r2SCAN calculations in the unnamed code are used to identify, among 9 crystals that contain germanium, a crystal whose c-axis lattice thermal conductivity at 300 K equals 19.7 W/(m K) within 2.0 W/(m K). One candidate is calculated at a time.

Values of the transverse speed of sound from earlier calculations are given below for all candidates.

| candidate | transverse speed of sound (km/s) |
|---|---|
| SiGe (R-3m) | 4.00 |
| Si5Ge (P3m1) | 4.83 |
| GeTe (R3m) | 2.00 |
| ZnGeAs2 (I-42d) | 2.88 |
| Zn2SiGeAs4 (I-4) | 3.03 |
| CdGeAs2 (I-42d) | 2.37 |
| Si7Ge5 (P3m1) | 4.18 |
| ZrHfGe2O8 (I-4) | 3.75 |
| ZnCu2GeTe4 (I-42m) | 2.10 |

The choice of candidates is guided by earlier results for crystals that contain germanium, in which those with a higher transverse speed of sound mostly show a higher c-axis lattice thermal conductivity at 300 K.

Calculation of the first candidate, ZnCu2GeTe4, gives 9.0 W/(m K).

A higher transverse speed of sound is sought next because the value is too low, and ZnGeAs2, with a transverse speed of sound of 2.88 km/s, gives 20.8 W/(m K).

With this value, the target of 19.7 W/(m K) is reached, and this crystal was taken as the answer after two runs.